Our aim is to find the pressure at which HfO2 (Pnma) has a volume per atom of 9.60 Å³, within 0.01 Å³. To this end we carry out a series of PET-OMAD-S calculations in UPET 0.3.1. We should keep in mind that runs are possible only at 0, 1.5, 3 and 4.5 GPa.

The first run, at 0 GPa, gives 9.71 Å³.
We know that pressure lowers the volume per atom. With the current value too high, this points us toward 1.5 GPa, and the run there gives 9.65 Å³.
A straight line through the last two runs reaches the target at about 2.8 GPa. The nearest available setting is 3 GPa, which gives 9.60 Å³.
Since this is within the tolerance of the target, the search ends at this point.